Looking through crystals with the rock-salt structure that contain chlorine for a given minimum direct gap

I used PBE in FLEUR to find which of 8 crystals with the rock-salt structure that contain chlorine reaches a minimum direct gap of 2.271 eV. The tolerance was 0.100 eV, and each run covered one candidate. The structures were not relaxed with the method used here. That step was done with PBEsol.

Each candidate's mean atomic mass is already available. I list them below.

| candidate | mean atomic mass (u) |
|---|---|
| KCl | 37.3 |
| RbCl | 60.5 |
| CsCl | 84.2 |
| NaCl | 29.2 |
| AgCl | 71.7 |
| TlCl | 119.9 |
| CuCl | 49.5 |
| LiCl | 21.2 |

The choice was guided by earlier results for crystals with the rock-salt structure that contain chlorine. In those, a higher mean atomic mass mostly came with a smaller minimum direct gap.

AgCl came first. Its minimum direct gap is 3.204 eV.

The value is too high. Next came CsCl, with a higher mean atomic mass of 84.2 u. That gives 5.113 eV.

With CsCl, the rule of thumb failed. Other factors besides mean atomic mass matter here. We are above the target, so a crystal with a higher mean atomic mass comes next. For TlCl, with 119.9 u, the value is 2.208 eV.

This is the one. The search among the crystals stops here.